The biaxial strain in the (100) plane at which the band gap of W3MoTe4Se4 (Cm) reaches 0.655 eV within 0.008 eV is sought. It is determined by PBE+D3(BJ) calculations with GPAW. Runs are restricted to -0.8, 0, +0.8 and +1.6 %, and no other settings can be used.

The calculation at 0 % yields 0.620 eV. The value is too low. To find which way to go, a run at +1.6 % is made, giving 0.504 eV.

Linear estimation from the last two runs gives about -0.48 %. The run is made at -0.8 %, the closest available, with the result 0.657 eV. Since the target is reached within the tolerance, the search is complete.